### Selecting from point defects in crystals that contain indium on the basis of maximum gap near the Fermi level

Which of 12 point defects in crystals that contain indium has a maximum gap near the Fermi level of 0.39 eV, within 0.07 eV? To answer this, the maximum gap near the Fermi level is calculated candidate by candidate at the LDA level using VASP 6.6.1. The candidates are listed below together with their distance to the site's neighbours, as obtained in earlier calculations.

```
candidate   crystal structure                                             defect  mean distance to neighbours (Å)
InP               zinc blende                         Si-doped, cell of 32 atoms                           2.2950
Sc3In2N5                 Immm                         Ti-doped, cell of 30 atoms                           2.1519
AlInO3                    R3c                         Zn-doped, cell of 40 atoms                           2.0425
AlInAsP                   R3m                         Se-doped, cell of 28 atoms                           2.5991
GaInTeSe                  R3m  14.3% I, −1.5% biaxial strain in the (0001) plane                           2.7961
AlIn3As3P                 R3m                                           8.33% Mg                           2.5222
Al2Ga2InP5               Imm2                                             10% Si                           2.2767
GaIn2AsP2                P3m1                         Cd-doped, cell of 24 atoms                           2.5565
Al3InN4                 Pm-3m                                            3.12% C                           2.0891
AlIn3O6                    R3                         Cd-doped, cell of 40 atoms                           2.2517
Sc4InN5                  R-3m                                             25% Ca                           2.4133
Al2InAsP2                P3m1                                             25% Se                           2.5669
```

Among point defects in crystals that contain indium, previous calculations show that a larger distance to the site's neighbours generally accompanies a smaller maximum gap near the Fermi level. The selection is informed by this correlation. The first candidate, Si-doped InP, gives a maximum gap near the Fermi level of 0.61 eV. The result is above the target, so AlIn3As3P with 8.33% Mg, with a larger distance to the site's neighbours of 2.5222 Å, is calculated next and gives 0.36 eV. Agreement with 0.39 eV is achieved within the tolerance, identifying this crystal as the one sought.